### Finding the biaxial strain in the (010) plane that sets the band gap of Ga2AsP (Cm)

Question: at which biaxial strain in the (010) plane does the band gap of Ga2AsP (Cm) reach 0.85 eV, within 0.03 eV? We answer this with PBEsol calculations in the unnamed code. Only the settings 0, +1, +2 and +3 % are available for runs.

At 0 %, the first calculation gives 1.06 eV.

The opening run used one end of the settings. Its value is above what we want. Only the settings on one side can help now. With +1 %, the result is 0.86 eV. This meets the target. At +1 %, the value is 0.86 eV, after two runs in total.